The question here is which of the 8 elemental crystals comes to a Young's modulus of 825.1 GPa, to within 40.0 GPa. Calculations are done one candidate at a time, with Tersoff in LAMMPS. Earlier calculations give the following values of mean nearest-neighbour distance for the candidates:

```
candidate	structure	mean nearest-neighbour distance (Å)
C	diamond	1.544
Si	I4/mmm	2.335
Ge	diamond	2.449
Ge	I4/mmm	2.437
Ge	Cmcm	2.461
C	P6_3/mmc	1.544
Ge	P6_3/mmc	2.449
C	R-3	1.558
```

Earlier work on elemental crystals suggests that their mean nearest-neighbour distances and Young's moduli mostly move in opposite directions, a larger mean nearest-neighbour distance going with a lower Young's modulus. That guided the selection here. The search begins with Ge (Cmcm), whose Young's modulus comes out at 82.5 GPa. With the result too low, the next choice is C (R-3), which has a smaller mean nearest-neighbour distance (1.558 Å). The calculation gives 813.0 GPa. As this is close enough to the target of 825.1 GPa, no further crystals were examined.